## Finding the pressure that gives MoN2 (P6_3/mmc) a chosen volume per atom

Our target is a volume per atom of 9.09 Å³ for MoN2 (P6_3/mmc), with a tolerance of 0.02 Å³. The setting we vary is the pressure, and each run uses r2SCAN in VASP. The available settings are 0, 5, 10, 15 and 20 GPa. Calculations at any other setting cannot be requested.

The first run, at 0 GPa, gives 9.48 Å³.

So far the result is too high, and pressure lowers the volume per atom. The search therefore moves to 10 GPa, on the side that corrects this, and obtains 9.22 Å³.

A linear estimate based on the last two runs points to about 15.0 GPa. At 15 GPa, the closest setting available, we obtain 9.10 Å³.

With that, the target is reached within the tolerance and the workflow stops.